## The bulk modulus of crystals that contain hafnium and the search for a set value

Among 8 crystals that contain hafnium, we look for a bulk modulus of 246.2 GPa. A deviation of up to 5.0 GPa is accepted. Candidates are calculated one by one with PET-OMat-S, using UPET.

The table lists the mean nearest-neighbour distance for each candidate. These values come from earlier calculations.

| candidate | structure | mean nearest-neighbour distance (Å) |
|---|---|---|
| ZrHfAl2Ni2 | P-62m | 2.57 |
| Hf6CN5 | C2/m | 2.26 |
| HfNb6N7 | R-3m | 2.22 |
| Hf3NbC4 | Pm-3m | 2.30 |
| HfTiSi3Ge | C2 | 2.62 |
| HfSe2 | Pca2_1 | 2.65 |
| ZrHf2Si3N8 | P1 | 1.81 |
| HfNbW2C3 | R3m | 2.17 |

In crystals that contain hafnium, mean nearest-neighbour distance and bulk modulus mostly move in opposite directions: a larger mean nearest-neighbour distance goes with a lower bulk modulus. Earlier results show this, and we use it here.

For HfNb6N7, the first candidate, the bulk modulus is 267.0 GPa.

Above the target. Next candidate: Hf3NbC4, with a larger mean nearest-neighbour distance of 2.30 Å. Result: 244.7 GPa.

So the search ends with this crystal, close enough to 246.2 GPa.